Search over strain along [001] under uniaxial stress for MnCo4Ni3 (P-4m2). Goal: uniaxial stress −1.6 GPa ± 0.3 GPa. Each run uses MEAM in LAMMPS 22 Jul 2025. Runs are available only at -2, -1, +1 and +2 %.

First run, at +1 %: 1.5 GPa. Current result: too high. Because more stretching needs more tensile stress, the search moves to −1 %. Result: −1.5 GPa. The result lies within tolerance. Total: two runs.